## Determination of the share of Si replaced by Ta that gives SiGe (zinc blende) a specified density of states near the Fermi level

The task is to determine the share of Si replaced by Ta at which the density of states near the Fermi level of SiGe (zinc blende) reaches 0.503 states/eV per atom, within 0.020 states/eV per atom. This is addressed by calculations with LDA in Quantum ESPRESSO 7.5. The geometries were taken from an earlier relaxation with r2SCAN. Only the following settings can be evaluated: 25, 50, 75 and 100 %.

The search begins at 100 %, which gives 0.850 states/eV per atom.

The opening run was placed at the end of the range and returned a value above the target. This leaves candidate settings on one side only. The run at 50 % follows and yields 0.740 states/eV per atom.

The last step went in the right direction but not far enough. The next run, at 25 %, gives 0.507 states/eV per atom.

The result is close enough to the target, and the search stops after three runs.